Which strain along [110] under uniaxial stress gives Li3Sb (Fm-3m) a minimum direct gap of 3.824 eV? The tolerance is 0.004 eV. Runs with PBE0@PBE in GPAW settle this. The crystal structures had been relaxed beforehand with PBEsol. Each run must use one of the settings -1.6, -0.8, 0, +0.8 and +1.6 %.

The first run, at -0.8 %, gives 3.817 eV.

This falls short of the target. A second setting is tried to see the trend. At -1.6 % the result is 3.826 eV.

This value counts as a match for the target of 3.824 eV. The search ends here.